Using the unnamed code and r2SCAN, we sought the pressure at which the density of VCoB2 (I-4m2) comes to 6.62 g/cm³, with a tolerance of 0.01 g/cm³. The calculations are limited to 0, 2.5, 5 and 7.5 GPa.

Starting at 0 GPa, we obtain 6.57 g/cm³.

So far the result is too low, and pressure raises the density. The search therefore moves to 2.5 GPa, with 6.63 g/cm³.

The result is within tolerance, which ends the search after two runs.

Interpolation between the runs gives about 2.08 GPa for exactly 6.62 g/cm³.